Solution: the strain along [110] under uniaxial stress needed for a given transverse strain of CaTaO3 (cubic perovskite)

Problem: find the strain along [110] under uniaxial stress for which the transverse strain of CaTaO3 (cubic perovskite) is 0.34 %, within 0.06 %. Method: calculations with PBEsol, carried out in VASP 6.6.1. Runs are possible at -1.5, -0.75, +0.75 and +1.5 % and at no other setting.

A first run is made at +1.5 %, and it gives -0.64 %. The value so far is too low. Since a crystal that is stretched in one direction usually shrinks across it, the next setting to try is -0.75 %, which gives 0.32 %. Since this value lies within the tolerance, no further run is needed.